Which of 13 crystals that contain silver has a formation energy of −0.591 eV/atom, within 0.030 eV/atom? We calculated the formation energy with PBE in CP2K, one candidate at a time. The known mean atomic mass of every candidate is listed below.

| candidate | mean atomic mass (u) |
|---|---|
| InAg2 (R-3m) | 110 |
| Ag2As2Te3S3 (Cm) | 84 |
| Sc3CdAg2Sn3 (Amm2) | 91 |
| NiAgSe2S2 (P2/m) | 65 |
| K2AgBi (Cmcm) | 99 |
| CaAg2P2 (I4/mmm) | 64 |
| Al4Ag3 (Amm2) | 62 |
| InAg3O2 (R-3m) | 78 |
| MnAgAs (P4/nmm) | 79 |
| Li3AgSe2 (R-3m) | 48 |
| Al2NiAgSn2 (P-6m2) | 76 |
| Li2NbAgS4 (P-42m) | 43 |
| AlGaAg2S4 (Ama2) | 55 |

For crystals that contain silver, earlier results show that the formation energy is mostly higher where the mean atomic mass is higher. The search made use of this.

The first candidate is Ag2As2Te3S3. Its formation energy is 0.027 eV/atom. To lower the result, we chose Li3AgSe2, whose mean atomic mass is lower (48 u). This gives −0.735 eV/atom. A linear estimate places the target near a mean atomic mass of 55 u. The closest remaining candidate is AlGaAg2S4, with 55 u, which gives −0.570 eV/atom. The result is within the tolerance, so the search ends with this crystal after three runs.